### Finding the pressure at which TaVWN3 (Amm2) reaches a target mean nearest-neighbour distance

This search varies the pressure for TaVWN3 (Amm2) until its mean nearest-neighbour distance comes within 0.001 Å of 2.133 Å. Each run uses PBEsol in Quantum ESPRESSO. Runs are possible only at 0, 1.5, 3 and 6 GPa.

At 0 GPa, the first result is 2.136 Å.

With the value too high, the search turns to 1.5 GPa, because pressure usually brings the atoms closer together. The run gives 2.134 Å. This meets the target of 2.133 Å within the tolerance, and the search stops.